The search ran over 12 crystals of space group Cmmm, looking for a Young's modulus of 176.1 GPa within 7.0 GPa. Candidates were calculated one after another with MACE-MPA-0 in MACE. The table below gave the volume per atom for every candidate, taken from earlier calculations.

| candidate | volume per atom (Å³) |
|---|---|
| MnNi2Pt | 12.98 |
| ZrHf2VN4 | 11.17 |
| Mn2Ni5Pt | 12.16 |
| NaSrSn2O6 | 13.51 |
| TaVO4 | 11.55 |
| ErNbO4 | 13.47 |
| TiSiGe2O8 | 9.46 |
| Ca3ZnO4 | 13.13 |
| Ni2CuO3 | 9.52 |
| Ba4BiSb | 44.62 |
| CoNi2Pd | 12.24 |
| FeNi2Pt | 12.65 |

Earlier results for crystals of space group Cmmm showed that those with a larger volume per atom mostly had a lower Young's modulus. We used that to guide the choice.

The first candidate was Ca3ZnO4, and its Young's modulus came out as 126.6 GPa.

To bring the value up, the next pick had a smaller volume per atom. It was TiSiGe2O8, whose volume per atom was 9.46 Å³, and the result was 343.2 GPa.

We drew a straight line through the last two points, which hit the target at a volume per atom of about 12.29 Å³. The closest remaining candidate was CoNi2Pd (12.24 Å³), and it came out at 236.5 GPa.

It was too high, so we went for a crystal with a larger volume per atom. That was MnNi2Pt, at 12.98 Å³, and it came out at 222.0 GPa.

Here is how this one ended. We were aiming for 176.1 GPa, and by then the results and the search rule had narrowed the volume per atom to the range from 12.98 Å³ to 13.13 Å³. None of the candidates still untried fell inside it, so the search stopped. The closest value came from MnNi2Pt, with 222.0 GPa.